The pressure at which Si2GeO6 (C222) reaches a chosen volume per atom

The task is to find the pressure at which the volume per atom of Si2GeO6 (C222) reaches 14.6 Å³, within 0.1 Å³. We answer it with rigid-ion Morse calculations in LAMMPS. Calculations are available only at 0, 3, 6 and 12 GPa, so the answer has to be chosen from among these settings.

Starting at 6 GPa, the result is 14.3 Å³. We know that pressure lowers the volume per atom. With the value so far too low, this tells us to continue with 0 GPa, and that run yields 14.9 Å³. The linear estimate from the last two runs is about 3.0 GPa, so the next run is at the nearest available setting, 3 GPa. It gives 14.6 Å³. This is within the tolerance, so the search ends here after three runs.